I looked for one of 12 single layers that contain tellurium with an electron affinity of 5.166 eV within 0.050 eV, calculating the candidates one by one with LDA in GPAW. I should mention that the crystal structures were relaxed beforehand with PBE, not with the method used here. The table below gives the band gap for each candidate, taken from earlier calculations.

```
candidate      band gap (eV)
Sb2Te3                 0.730
Bi2Sb2Te3SeS2          0.554
Sc2Sb2Te3SeS2          0.696
GaTe                   1.336
Bi5SbTe9               0.759
Bi2Sb4Te3Se6           0.625
Bi2Te2S                0.821
WMoTe2S2               1.226
Sc2BiSbTe4Se2          0.627
Bi6Te6SeS2             0.795
Bi6Te6Se2S             0.773
CrMoGe2Te6             0.000
```

Earlier results for single layers that contain tellurium show that those with a larger band gap mostly have a smaller electron affinity, and I used that to guide the choice. The search began with Bi2Sb2Te3SeS2, giving 5.106 eV. Too low, so I moved to a crystal with a smaller band gap, namely CrMoGe2Te6 (0.000 eV), which gave 5.140 eV. So this is the crystal in question, and the search ended after two runs.